### Control of the strain normal to the plane of Ti2Si3C5 (R3m) by biaxial strain in the (0001) plane

PET-OMat-S calculations with UPET 0.3.1 locate the biaxial strain in the (0001) plane giving Ti2Si3C5 (R3m) a strain normal to the plane of 0.51 % (tolerance 0.10 %). Calculations are available only at -2.4, -1.2, +1.2 and +2.4 %.

At -2.4 %, the result is 1.12 %.

Because a crystal that is stretched in a plane usually gets thinner across it, a value that is too high points to -1.2 %. It gives 0.56 %. This satisfies the tolerance, and the search is complete after two runs.